We searched for the share of W replaced by Mo at which the density of WO3 (P2_1/c) equals 5.274 g/cm³ to within 0.100 g/cm³. All runs used PBEsol as implemented in SIESTA 5.4.2. No setting other than 0, 50, 75 and 100 % is accessible to the calculations.

At 100 %, the first calculation gave 4.606 g/cm³. At the end of the range, the first run fell short of the target. This leaves only settings on one side as candidates. We therefore turn to 75 %. It gives 5.294 g/cm³. This meets the tolerance. In total, the search required two runs.